We look for a minimum direct gap of 1.46 eV, within 0.06 eV, among 10 crystals of three elements. Each candidate is calculated in turn with r2SCAN+D3(BJ)-ATM in the unnamed plane-wave code. Earlier calculations give the following values of mean nearest-neighbour distance for the candidates.

| candidate | structure | mean nearest-neighbour distance (Å) |
|---|---|---|
| WMo3S8 | Cm | 2.4017 |
| GaAlSb2 | P3m1 | 2.6513 |
| Sc4InN5 | I4/m | 2.2028 |
| MgSiAs2 | I-42d | 2.4147 |
| Hf3Ge3N8 | Imm2 | 1.9602 |
| MoSeS | P-6m2 | 2.4654 |
| Sn2CO6 | C222 | 1.6210 |
| BSbO4 | I4_1/amd | 1.5716 |
| MoTeSe | R3m | 2.5986 |
| LaLuSe3 | Pnma | 2.7995 |

For crystals of three elements, earlier results suggest that mean nearest-neighbour distance and minimum direct gap move in opposite directions: a larger mean nearest-neighbour distance usually means a smaller minimum direct gap. This is how the candidates are chosen. Candidate 1 is Sc4InN5. The calculation gives 1.83 eV. Too high, so a larger mean nearest-neighbour distance is wanted next. MgSiAs2, with 2.4147 Å, gives 1.49 eV. That matches the target 1.46 eV within the tolerance, and the search ends after two runs.